I sought the thickness of a hydrogen-capped film with (110) faces at which the band gap of SiGe (zinc blende) comes to 1.19 eV with a tolerance of 0.04 eV, running rSCAN calculations in GPAW at several settings. The crystal structures used here had previously been relaxed with PBEsol. Calculations are available only at the following settings: 3.9, 7.8, 11.7 and 15.7 Å.

At 15.7 Å, the starting point, the result is 1.09 eV.

I began at one end of the range of settings, and the result there was too low. All remaining candidates lie on the opposite side, so the second run uses 7.8 Å. It gives 1.47 eV.

Since the target is bracketed by the runs at 7.8 Å and 15.7 Å, the next run was at 11.7 Å, between the two. The result is 1.20 eV.

This lies within the tolerance of the target, so I end the search here, after three runs.

All of the runs discussed so far appear in the table that follows, in the order in which I performed them.

```
thickness (Å)  band gap (eV)
15.7                    1.09
7.8                     1.47
11.7                    1.20
```